At which pressure does the longitudinal speed of sound of ScAs (rock salt) come to 5.78 km/s, within 0.04 km/s? This is determined here with PET-OMAD-S calculations carried out in UPET. The calculations are possible at the settings 0, 5, 10 and 15 GPa and at no others.

The initial run is made at 0 GPa and gives 5.60 km/s.

The search began at one of the two extreme settings, and the value obtained there was too low. This leaves only the settings on a single side as options, and 5 GPa was run next. It gave 5.78 km/s. With this result the target of 5.78 km/s is met within the tolerance, and the search ends.